The question now is which of 13 crystals that contain oxygen has a band gap of 1.8 eV, to within 0.2 eV. I calculate the band gap with PBEsol in VASP, one candidate at a time.

From earlier calculations I already know the formation energy of each candidate:

| candidate | structure | formation energy (eV/atom) |
|---|---|---|
| SrCrO4 | I4_1/amd | −2.47 |
| Si3SnO8 | P2 | −2.44 |
| Th4Se3SO4 | I4mm | −3.03 |
| Cs2VAgO4 | Cmc2_1 | −1.87 |
| BiSbO4 | Cmmm | −1.36 |
| CaRuPbO4 | I4mm | −1.62 |
| MnPbO3 | R3c | −1.48 |
| Zr2GeSnO8 | P-4m2 | −2.49 |
| YInNi2O6 | R3 | −1.72 |
| SrCa3O4 | C2/m | −2.99 |
| ZrO2 | C2/m | −3.47 |
| RbBe2BO3F2 | R32 | −2.89 |
| BaNaRePbO6 | F-43m | −1.89 |

Within crystals that contain oxygen, earlier results point to a trend: the formation energy and the band gap mostly move in opposite directions. I choose the next candidate with this in mind.

For CaRuPbO4, the first candidate, I find 0.0 eV.

That is too low, so I turn to a crystal with a lower formation energy: Si3SnO8, at −2.44 eV/atom. It gives 3.7 eV.

From a linear estimate based on the last two results, the target should lie near a formation energy of −2.02 eV/atom. The closest remaining candidate is BaNaRePbO6 (−1.89 eV/atom). It gives 1.8 eV.

This is close enough to the target of 1.8 eV, so I stop here with this crystal after three runs.